Here the task was to find, among 15 crystals of four elements, a crystal with a volume per atom of 10.97 Å³ (tolerance 0.70 Å³). We worked through them one by one with PBE calculations in GPAW.

The table below gave the mean atomic mass of each candidate, known before the search started.

| candidate | structure | mean atomic mass (u) |
|---|---|---|
| Al2GaIn2As5 | Cm | 72.79 |
| AlCoCuRu | F-43m | 62.63 |
| Co2Ni2SiGe3 | P1 | 60.15 |
| TaNbGeSe | P1 | 106.36 |
| YNbSi2O8 | I-4 | 30.50 |
| Cu2HgSnS4 | I-4 | 71.83 |
| Mg3Cd3Se4S2 | Cm | 65.85 |
| CsTlI2Br | P4/mmm | 134.20 |
| Ti2SnPbS6 | P4/mmm | 61.40 |
| Al2Ga2AsP3 | Pm | 45.16 |
| Hf2NbC2N | I4mm | 81.32 |
| Mg2NbAlO6 | R3 | 26.45 |
| Al4Bi2SbP | P3m1 | 84.83 |
| SrZrAl6O12 | C2 | 26.64 |
| V6Cu2CO | P4/mmm | 46.08 |

The choice was guided by earlier results for crystals of four elements, where those with a higher mean atomic mass mostly also had a larger volume per atom.

We picked Mg3Cd3Se4S2 to start with, and it came out at 26.90 Å³. With the result above the target, we chose Mg2NbAlO6, which had a lower mean atomic mass at 26.45 u, and got 10.48 Å³. So this was the crystal we had been looking for.